Search among crystals that contain gallium for a specified band gap

The aim is to identify which of 11 crystals that contain gallium has a band gap of 0.726 eV, within 0.100 eV. The band gap is calculated for one candidate at a time with WC in FLEUR. The crystal structures used here had previously been relaxed with PBE. For guidance, the mean atomic mass of every candidate, known in advance, is tabulated below.

```
candidate     structure  mean atomic mass (u)
ScGa2InN4            Pm                 44.41
GaAlP2            P-4m2                 39.66
ScGaO3         P6_3/mmc                 32.54
AlGaO3              R3c                 28.94
Ga4SbAs2P          Amm2                 72.68
ScAl2Ga2N5           Cm                 30.84
Al2Ga2SbAs2P       Amm2                 62.00
Al2GaInP4         P-4m2                 45.30
GaP                R-3m                 50.35
Ga3InP4             R3m                 55.99
Sr2TaGaO6          C2/m                 52.19
```

Earlier results for crystals that contain gallium show that those with a higher mean atomic mass mostly have a smaller band gap. This is used to guide the choice of candidates.

Al2GaInP4 was calculated first and yielded 1.490 eV. As the last result is too high, Sr2TaGaO6, with a higher mean atomic mass (52.19 u), was calculated next and gave 4.038 eV. Against the expected trend, Sr2TaGaO6 moved the value further from the target. Factors other than the mean atomic mass therefore play a part, and the search goes on. To bring the value down, the search moved to a higher mean atomic mass: Ga4SbAs2P, with 72.68 u, gave 0.000 eV. As the last result is too low, Al2Ga2SbAs2P, with a lower mean atomic mass (62.00 u), was calculated next and gave 0.189 eV. To bring the value up, the next pick had a lower mean atomic mass. It was Ga3InP4, whose mean atomic mass was 55.99 u, and the result was 0.767 eV. The target is met by Ga3InP4, at 0.767 eV. The search required five runs.